### Screening crystals of four elements by net spin moment per atom

Question: which of 10 crystals of four elements has a net spin moment per atom of 1.006 μB, within 0.030 μB? We calculate the net spin moment per atom with PBEsol in VASP, one candidate at a time.

Known mean nearest-neighbour distances of the candidates, from earlier calculations:

```
candidate   structure  mean nearest-neighbour distance (Å)
Li2LaNdO4       I-4m2                               2.3080
Na2TaMn3O8       R-3m                               2.0148
VAlHN2          P-6m2                               1.8217
Sr2RuGeO6        I4/m                               2.0387
HfTi2VO8         C222                               1.9292
CaLa2MnO6         R-3                               2.0284
Ti2TaRuO8        Immm                               1.9624
TiCr2MoN4        P2/m                               2.0546
Cs2InCoF6       Fm-3m                               2.2803
MnSbS2Br         C2/m                               2.5224
```

The choice is guided by earlier results for crystals of four elements, in which a larger mean nearest-neighbour distance mostly meant a larger net spin moment per atom. First candidate: TiCr2MoN4. Its net spin moment per atom comes out at 0.499 μB. Since that is too low, we pick a crystal with a larger mean nearest-neighbour distance, namely Li2LaNdO4 at 2.3080 Å. It gives 0.375 μB. Li2LaNdO4 went the wrong way, against the rule of thumb. The mean nearest-neighbour distance does not decide everything. We continue. Since that is too low, we pick a crystal with a larger mean nearest-neighbour distance, namely MnSbS2Br at 2.5224 Å. It gives 1.000 μB. This crystal meets the condition, and the search ends here.